At which number of layers does the minimum direct gap of PtS2 (CdI2 type) reach 1.55 eV, within 0.06 eV? Calculations with HSE06@PBE in GPAW 26.7.0 answer this. The structures were relaxed with a different method, rev-vdW-DF2, before these calculations. The search is limited to the settings 1, 2, 3 and 4 layers, since runs are possible there and nowhere else.

At 2 layers, the first value is 1.99 eV. That is too high. One run does not show which way to go, so a second run is made at 3 layers. It gives 1.73 eV. The change was in the right direction but too small. Continuing to 4 layers gives 1.57 eV. The target is met at 4 layers, where the value is 1.57 eV. The search needed three runs.